This record asks which of 8 crystals of space group Pm-3m that contain phosphorus has a shear modulus of 20.67 GPa, to within 2.00 GPa. The shear modulus is calculated for one candidate at a time with PBE in Quantum ESPRESSO.

For each candidate, the mean nearest-neighbour distance is already known from earlier calculations and is given here.

```
candidate  mean nearest-neighbour distance (Å)
Y4PS3                                     2.78
Ca3GeP                                    2.91
La4PS3                                    2.96
La4P3S                                    3.00
Y4PSe3                                    2.87
Y4P3N                                     2.76
Ca3PI3                                    3.10
Y4PN3                                     2.57
```

Earlier work on crystals of space group Pm-3m that contain phosphorus suggests that their mean nearest-neighbour distances and shear moduli mostly move in opposite directions, a larger mean nearest-neighbour distance going with a lower shear modulus. That guided the selection here.

Starting with Y4PS3, the calculated shear modulus is 55.21 GPa. To bring the value down, a candidate with a larger mean nearest-neighbour distance is needed. La4PS3, whose mean nearest-neighbour distance is 2.96 Å, gives 43.34 GPa. With the result too high, the next choice is Ca3PI3, which has a larger mean nearest-neighbour distance (3.10 Å). The calculation gives 19.80 GPa. The search ends with this crystal, whose result is within the tolerance.